A band gap of 5.421 eV, within 0.006 eV, is targeted for Li2TaNbO6 (R3) by varying the biaxial strain in the (0001) plane. All runs were made in GPAW with HSE06@PBE. Geometries were taken from a previous relaxation with PBE. Only a fixed set of settings can be used for the runs, namely 0, +1.2, +2.4 and +3.6 %.

A first calculation was made at +1.2 %, giving 5.409 eV. Because the value lies below the target and the direction is unknown after one run, a run at +2.4 % followed. It gives 5.374 eV. Since the last step went the wrong way, 0 % was used next and gives 5.441 eV. The closest result is 5.409 eV, obtained with +1.2 %, and it is still outside the tolerance. The target of 5.421 eV lies between the results for 0 % and +1.2 %, which are neighbouring settings, so no further setting can be tried. Linear interpolation gives about +0.7 % as the point where the target would be reached.